For Li2TaNbS6 (R3), we vary the biaxial strain in the (0001) plane and calculate the effective hole mass with PBE in VASP 6.6.1 until it meets 0.755 mₑ, within 0.009 mₑ. Our setup supports runs at -2, -1, 0, +1 and +2 % only.

At 0 %, the first calculation yields 0.732 mₑ. Too low, and with only one run the right direction is unclear, so we probe +1 %, which returns 0.760 mₑ. This lies within the tolerance of the target, so the search ends here. An interpolation between the runs places a value of exactly 0.755 mₑ near +0.82 %.